The mean nearest-neighbour distance of ZrHf3O8 (P-42m) is to be brought to 2.044 Å, within 0.006 Å. The required share of Hf replaced by Ti is found by runs with MS2, done in VASP 6.6.1. No settings other than 0, 33.3, 66.7 and 100 % can be used for the runs.

The search is started at 66.7 %. The result is 1.933 Å. This is too low. From one run, the direction is not known. So a second run is made at 33.3 %. It gives 1.997 Å. A straight line through the last two runs reaches the target at about 9 %. The nearest available setting is 0 %. It gives 2.047 Å. The tolerance is met, so no further runs are needed.